The target is a minimum direct gap of 4.5 eV, with a tolerance of 0.1 eV. There are 14 crystals that contain tantalum to choose from. Each minimum direct gap comes from an r2SCAN calculation in the unnamed code.

The following values of the formation energy were calculated earlier. There is one per candidate.

<table>
<tr><th>candidate</th><th>formation energy (eV/atom)</th></tr>
<tr><td>Mg2TaSb3O12 (Cmm2)</td><td>-2.242</td></tr>
<tr><td>LuTaO4 (C2/c)</td><td>-3.525</td></tr>
<tr><td>LaMg2TaO6 (C2/m)</td><td>-3.088</td></tr>
<tr><td>KTaO3 (Amm2)</td><td>-2.926</td></tr>
<tr><td>TaAlO4 (Pc)</td><td>-3.168</td></tr>
<tr><td>TaAlPb2O6 (Pmm2)</td><td>-2.421</td></tr>
<tr><td>LuTaO4 (Pmn2_1)</td><td>-3.337</td></tr>
<tr><td>NaTaO2 (P6_3/mmc)</td><td>-2.439</td></tr>
<tr><td>TaNb2BiO10 (Amm2)</td><td>-2.275</td></tr>
<tr><td>Sc2TaNbO8 (P2)</td><td>-3.427</td></tr>
<tr><td>ScTaO4 (C2/c)</td><td>-3.435</td></tr>
<tr><td>ScTaPb2O6 (Pmm2)</td><td>-2.577</td></tr>
<tr><td>TaPb2BiO6 (Amm2)</td><td>-1.828</td></tr>
<tr><td>TaInO4 (P2/c)</td><td>-2.631</td></tr>
</table>

Candidates are chosen with one trend in mind. In earlier results for crystals that contain tantalum, those with a higher formation energy mostly show a smaller minimum direct gap. First, TaPb2BiO6 is calculated. It gives 2.3 eV. The last result is too low. A lower formation energy should help, so KTaO3 (-2.926 eV/atom) is calculated. It gives 3.3 eV. This lies below the target. Next is LuTaO4 (C2/c), whose formation energy is lower, at -3.525 eV/atom. Its result is 4.8 eV. A straight line through the last two results puts the target at a formation energy of about -3.405 eV/atom. Of the crystals left, Sc2TaNbO8 comes nearest, with -3.427 eV/atom. It gives 4.2 eV. The result is below the target. The next candidate should have a lower formation energy. That is ScTaO4, at -3.435 eV/atom, which gives 4.4 eV. This crystal reaches 4.5 eV within the tolerance. The search stops here.